This search runs through 12 crystals that contain tin to find a maximum zone-centre phonon frequency without LO shift of 184.45 cm⁻¹, allowing 30.00 cm⁻¹. Calculations with PET-OMat-S in UPET 0.3.1 are done for one crystal at a time. The table lists the volume per atom of each candidate, taken from earlier calculations.

```
candidate    structure  volume per atom (Å³)
Mg6SnP            Amm2                  22.3
Si3Sn              R3m                  23.9
AgSnSb3             Cm                  25.8
TiSiSnC           P3m1                  17.9
Cs2SnPbI6         P4/m                  49.7
SnC5N8             I-4                   9.0
Hg2Sn2TeS3        Pmmm                  25.3
In2CuAu4Sn        Pmm2                  20.6
In2Cu9Sn         P-3m1                  14.4
Si4GeSn2C           Pm                  21.4
ZrFe3Mo3Sn6       Cmm2                  18.4
SiSn2Pb            R3m                  34.0
```

The choice is guided by earlier results for crystals that contain tin. In these, a larger volume per atom mostly accompanies a lower maximum zone-centre phonon frequency without LO shift.

1. The search starts with Si4GeSn2C, which gives 616.58 cm⁻¹.
2. The result exceeds the target. The next candidate should have a larger volume per atom, and AgSnSb3, at 25.8 Å³, is chosen. It yields 126.33 cm⁻¹.
3. By a linear estimate from the last two results, the target corresponds to a volume per atom near 25.3 Å³. Hg2Sn2TeS3, with 25.3 Å³, is the closest remaining candidate and gives 202.28 cm⁻¹.

This crystal is the one sought, and the search ends.